Tuning the strain normal to the plane of Al5GaAs2P4 (Cm) by biaxial strain in the (001) plane

We search for the biaxial strain in the (001) plane at which the strain normal to the plane of Al5GaAs2P4 (Cm) reaches -1.8 % within 0.2 %, computing each run with GFN1-xTB in tblite. We restrict the calculations to the settings -2, -1, +1 and +2 %, since the setup admits no others.

Starting at +1 %, we find -0.9 %.

The current value is too high. Since a crystal that is stretched in a plane usually gets thinner across it, the search moves to +2 %, which gives -1.7 %.

The result meets the target of -1.8 % within the tolerance, so the search stops here.